Screening films that contain indium by surface energy

The task was to find, among 12 films that contain indium, one whose surface energy was 0.5 J/m² within 0.1 J/m². Candidates were calculated one at a time with PBEsol in Quantum ESPRESSO.

From earlier calculations, the candidates had the following values of mean nearest-neighbour distance:

```
candidate          crystal structure    film  mean nearest-neighbour distance (Å)
GaInO3(0001)                     R-3  18.8 Å                               1.9861
Sc3InN4(11-20)                  R-3m   8.0 Å                               2.1370
GaIn3P4(11-20)                   R3m   8.2 Å                               2.4529
AlIn2SbP2(010)                  Imm2   6.3 Å                               2.5287
In2O3(0001)                     R-3c  14.5 Å                               2.0897
LaInO3(100)                     Pnma   8.9 Å                               2.1627
ScInN2(010)                   Pna2_1  10.6 Å                               2.0634
In4Au(100)                      C2/m   6.1 Å                               2.8206
Sc4InN5(010)                    Immm   9.0 Å                               2.1965
Sc2AlIn2N5(100)                 C2/m   4.6 Å                               2.0733
In2NiCu2Au(11-20)               P3m1   8.8 Å                               2.5825
InAlN2(010)                   Pna2_1  10.0 Å                               1.9173
```

We relied on a trend seen earlier for films that contain indium, where those with a larger mean nearest-neighbour distance mostly had a lower surface energy. First, InAlN2(010) was calculated and gave 1.9 J/m². Too high: the next choice was AlIn2SbP2(010), whose mean nearest-neighbour distance was larger at 2.5287 Å. The result was 0.7 J/m². From a straight line through the two latest results, the target lay near a mean nearest-neighbour distance of 2.6306 Å. We took In2NiCu2Au(11-20), at 2.5825 Å, and obtained 1.0 J/m². Against the rule, the result for In2NiCu2Au(11-20) was further from the target. Factors other than the mean nearest-neighbour distance played a part, and the search went on. To bring the value down, we picked In4Au(100), with a larger mean nearest-neighbour distance of 2.8206 Å, and obtained 0.5 J/m². This was the crystal being looked for, and the search ended there.